Locating a target minimum direct gap among crystals that contain gallium

The question here is which of 9 crystals that contain gallium has a minimum direct gap of 4.608 eV, within 0.200 eV. The minimum direct gap is calculated with rSCAN in VASP, one candidate at a time. Before these calculations, all structures were relaxed with r2SCAN. The following table gives the known mean atomic mass for every candidate.

```json
[
  {"candidate": "GaPO4 (I-4)", "mean atomic mass (u)": 27.45},
  {"candidate": "GaInAsP (R3m)", "mean atomic mass (u)": 72.61},
  {"candidate": "ScGaO3 (C2/m)", "mean atomic mass (u)": 32.54},
  {"candidate": "GaPO4 (Pnma)", "mean atomic mass (u)": 27.45},
  {"candidate": "ScGa2In3N6 (C2)", "mean atomic mass (u)": 51.08},
  {"candidate": "ScGaO3 (Pnma)", "mean atomic mass (u)": 32.54},
  {"candidate": "Ga2O3 (R-3c)", "mean atomic mass (u)": 37.49},
  {"candidate": "Al4GaSb2As3 (R3m)", "mean atomic mass (u)": 64.59},
  {"candidate": "Al5GaAs2P4 (Cm)", "mean atomic mass (u)": 39.86}
]
```

Since earlier results for crystals that contain gallium show that a higher mean atomic mass mostly goes with a smaller minimum direct gap, this trend serves as a guide in the search.

We begin with GaPO4 (I-4), which gives 5.744 eV. Since the result is too high, we move to Ga2O3, whose mean atomic mass of 37.49 u is higher. Its result is 3.695 eV. Since the result is too low, we move to ScGaO3 (C2/m), whose mean atomic mass of 32.54 u is lower. Its result is 4.599 eV. This crystal is the one we were looking for, found after three runs.